Locating a prescribed formation energy within a set of crystals that contain tungsten

The search covers 14 crystals that contain tungsten. The target is a formation energy of -0.46 eV/atom with a tolerance of 0.10 eV/atom, and each candidate is calculated singly with LDA in SIESTA 5.4.2. The candidates and their known mean atomic masses are listed below.

\begin{tabular}{lrr}
\hline
candidate & structure & mean atomic mass (u) \\
\hline
Ru3W & Pmmm & 121.76 \\
WMoSb2I2 & P-6m2 & 129.52 \\
PtWSe4 & P2/m & 115.80 \\
NbWTe4 & Pmn2\_1 & 131.19 \\
TaCo2W2 & I4/mmm & 133.30 \\
WSi2 & I4/mmm & 80.00 \\
NbWMo2O8 & P1 & 49.72 \\
WO3 & ReO3 type & 57.96 \\
TiNbW2Si4 & Pmm2 & 77.60 \\
WMo2 & Fmmm & 125.25 \\
TaWS4 & Cm & 82.17 \\
WSe2 & P6\_3/mmc & 113.93 \\
FeW3 & Fm-3m & 151.84 \\
ZrWO4 & P4/mmm & 56.51 \\
\hline
\end{tabular}

Earlier results for crystals that contain tungsten show that a higher mean atomic mass mostly goes with a higher formation energy. This trend guides the choice of candidates.

First, NbWTe4 is examined. Its formation energy is -0.24 eV/atom.

Since the result is too high, a candidate with a lower mean atomic mass is chosen. WMo2 has a mean atomic mass of 125.25 u and gives 0.00 eV/atom.

With WMo2, the value moved away from the target instead of toward it. The mean atomic mass does not account for everything. The search is continued. Since the result is too high, a candidate with a lower mean atomic mass is chosen. WSe2 has a mean atomic mass of 113.93 u and gives -0.53 eV/atom.

With -0.53 eV/atom, WSe2 meets the target. The search ended after three runs.